## Which of the crystals of three elements has the wanted maximum zone-centre phonon frequency without LO shift?

Among 10 crystals of three elements, one with a maximum zone-centre phonon frequency without LO shift of 684 cm⁻¹, within 10 cm⁻¹, is wanted. The calculations are done with PBEsol in VASP 6.6.1, candidate by candidate. Before the search begins, the mean atomic mass is known for every candidate. The table lists these values.

| candidate | structure | mean atomic mass (u) |
|---|---|---|
| HfTa2C3 | P-3m1 | 96 |
| TaIrSn | half-Heusler | 164 |
| PdPtSi | P-62m | 110 |
| B3SbAs2 | I-4m2 | 51 |
| YIn3N4 | R-3m | 61 |
| Al4PN3 | R3m | 23 |
| Zr3NbN4 | Cmmm | 53 |
| LuPd2Si2 | I4/mmm | 89 |
| ZnSiN2 | R3m | 30 |
| CdSe4S | Pmn2_1 | 77 |

For crystals of three elements, a higher mean atomic mass has mostly gone together with a lower maximum zone-centre phonon frequency without LO shift in earlier results, and this helps us decide which candidate to try. The search starts with YIn3N4, which gives 569 cm⁻¹. Since the result is below the target, we look for a lower mean atomic mass. ZnSiN2, at 30 u, gives 999 cm⁻¹. From a linear estimate, a mean atomic mass of about 53 u should hit the target. Of the remaining crystals, Zr3NbN4 is closest at 53 u, and its result is 542 cm⁻¹. Drawing a straight line through the previous two points, the target should be near a mean atomic mass of 46 u. The nearest remaining candidate is B3SbAs2, at 51 u, which gives 687 cm⁻¹. This result meets the tolerance, so this crystal is the one we wanted.